Finding a target volume per atom among crystals of space group Cmmm that contain phosphorus

The task: find, among 8 crystals of space group Cmmm that contain phosphorus, a crystal whose volume per atom equals 20.0 Å³ to within 0.4 Å³. MACE-MPA-0 calculations in MACE handle one candidate at a time. For each candidate, the mean atomic mass is already known:

| candidate | mean atomic mass (u) |
|---|---|
| BiPO4 | 50.7 |
| TaNb2P3 | 76.6 |
| BaNi2AsP | 72.1 |
| Sr2ZrHfP4 | 71.1 |
| InPO4 | 35.0 |
| BiPSe2O2 | 71.6 |
| GaIn3P4 | 67.3 |
| ScPO4 | 23.3 |

Earlier results for crystals of space group Cmmm that contain phosphorus show that those with a higher mean atomic mass mostly have a larger volume per atom. We use this to guide the choice.

The first candidate is Sr2ZrHfP4, and its volume per atom comes out as 22.9 Å³. Too high, so we turn to a lower mean atomic mass and pick GaIn3P4 (67.3 u). The result is 20.1 Å³. This meets the target 20.0 Å³, so this crystal is the one we look for. The search ends after two runs.